Using SevenNet-0 in SevenNet 0.13.0, we looked for the strain along [100] under uniaxial stress at which the volume per atom of Nb2O5 (Cmmm) equals 14.47 Å³ to within 0.01 Å³. Runs are only possible at the following settings: -0.8, 0, +0.8 and +1.6 %.

At 0 %, the first calculation yields 14.42 Å³.

Our current value is too low. Physics points the way here: stretching a crystal usually gives it more volume. Following that, we moved to +0.8 % and obtained 14.47 Å³. With that, the result sits within the tolerance of the target, and the search closes after two runs.